At what strain along [0001] under uniaxial stress does the maximum zone-centre phonon frequency without LO shift of ZnPbSeS (P3m1) come to 225.55 cm⁻¹, within 2.00 cm⁻¹? Calculations with rev-vdW-DF2 in VASP 6.6.1 answer this. The computed data cover only the settings -3, -1.5, 0, +1.5 and +3 %.

At +3 % the result is 266.47 cm⁻¹.

A value above the target at the outermost setting leaves settings on one side only. The next, 0 %, yields 248.90 cm⁻¹.

A straight line through the last two runs reaches the target at about -4.0 %, and the nearest available setting, -3 %, gives 224.33 cm⁻¹.

This is within the tolerance of the target, and the search ends.